Calculations with PBE in VASP were made to find at which biaxial strain in the (001) plane the volume per atom of HfWO4 (Cmmm) would come to 12.45 Å³, with a tolerance of 0.03 Å³. Only the settings -2.4, -1.2, 0, +1.2 and +2.4 % were open to calculation.

At 0 %, the first calculation yielded 12.18 Å³. Because stretching a crystal usually gives it more volume, and the value up to this point was too low, +2.4 % was taken as the next setting. It yielded 12.44 Å³. This lay within the tolerance of the target, and the search ended there after two runs.